To find an electron affinity of 5.2 eV, within 0.1 eV, among 12 single layers that contain sulfur, we calculate the electron affinity of single candidates in turn, with PBEsol in VASP. Before these calculations, the structures were relaxed with a different method, PBE.

We start from values of band gap that were already calculated for every candidate:

| candidate | band gap (eV) |
|---|---|
| CrSBr | 0.4 |
| Hf3TeSe2S3 | 0.5 |
| Zr2Hf2TeSe3S4 | 0.3 |
| InS | 1.9 |
| Sn4TeSeS2 | 0.6 |
| ZrMoS4 | 0.0 |
| Sn2Pb2SO3 | 1.8 |
| PbSnS2 | 1.2 |
| Ge4Se3S | 1.1 |
| ZrHf3S8 | 1.2 |
| Ge2SeS | 1.2 |
| ZrTi3S8 | 0.2 |

To choose the next candidate, we use a trend seen in earlier results for single layers that contain sulfur: where the band gap is larger, the electron affinity is mostly smaller.

The search opens with InS. Its electron affinity is 3.8 eV.

The result is below the target. We therefore try ZrHf3S8, with a smaller band gap of 1.2 eV, and obtain 5.2 eV.

This is the crystal we were looking for, and the search ends here after two runs.